# Selection of a crystal with a given degree of spin polarisation near the Fermi level from crystals with the half-Heusler structure

Sought is a crystal among 10 crystals with the half-Heusler structure whose degree of spin polarisation near the Fermi level is 50.66 % (within 3.00 %). Candidates are calculated one after the other with r2SCAN, using GPAW.

From earlier calculations, the following values of mean nearest-neighbour distance are available for the candidates:

| candidate | mean nearest-neighbour distance (Å) |
|---|---|
| VNiSi | 2.36 |
| TiCuMo | 2.59 |
| NiCuPt | 2.43 |
| NiMoSi | 2.42 |
| CuClF | 2.41 |
| HfCoSi | 2.50 |
| VPtSi | 2.51 |
| MnAuSb | 2.79 |
| PdMoSi | 2.56 |
| MnPtSb | 2.69 |

Earlier results for crystals with the half-Heusler structure show that those with a larger mean nearest-neighbour distance mostly have a lower degree of spin polarisation near the Fermi level. This was used to guide the choice of candidates. The search is started with VPtSi. Its degree of spin polarisation near the Fermi level is found to be 100.00 %. The result is above the target. MnPtSb, whose mean nearest-neighbour distance is larger (2.69 Å), is calculated next, and 44.63 % is obtained. The value lies below the target, and a candidate with a smaller mean nearest-neighbour distance is taken: TiCuMo (2.59 Å), which gives 52.54 %. With this, the sought crystal is found, and no further candidates were calculated.